We look among 11 crystals of three elements for one whose minimum direct gap equals 2.15 eV to within 0.08 eV. Each candidate in turn receives an LAK calculation in VASP 6.6.1. We take the crystal structures from relaxations carried out beforehand with LDA. The table below gives the known mean atomic mass of each candidate.

| candidate | structure | mean atomic mass (u) |
|---|---|---|
| ScTaO4 | P-4m2 | 48 |
| AlBAs2 | R3m | 47 |
| IrSbS | Pmn2_1 | 115 |
| AlInAs2 | R3m | 73 |
| Zn2TeSe | P3m1 | 84 |
| Ga4InAs5 | R3m | 77 |
| In2IBr | Cm | 109 |
| GaAlSb2 | P3m1 | 85 |
| AlIn5As6 | P3m1 | 88 |
| In2CdS4 | spinel | 67 |
| Ga7InSb8 | P3m1 | 99 |

The choice of the next candidate follows a trend seen in earlier results for crystals of three elements: a higher mean atomic mass mostly comes with a smaller minimum direct gap.

The first candidate is ScTaO4, and its minimum direct gap comes out as 3.76 eV. Since the result exceeds the target, the next candidate has a higher mean atomic mass. We take Ga7InSb8 (99 u) and find 0.31 eV. From a linear estimate through the last two points, the target requires a mean atomic mass near 72 u. The nearest remaining candidate is AlInAs2, at 73 u, which gives 1.69 eV. Drawing a straight line through the two latest results, we expect the target at a mean atomic mass of roughly 64 u. In2CdS4, with 67 u, lies nearest among the rest. It yields 2.72 eV. After four runs, the search ends without a match. The results so far, together with the rule that guides the search, place the wanted crystal at a mean atomic mass between 67 u and 73 u, but none of the untried candidates falls in that range. The closest result belongs to AlInAs2, at 1.69 eV.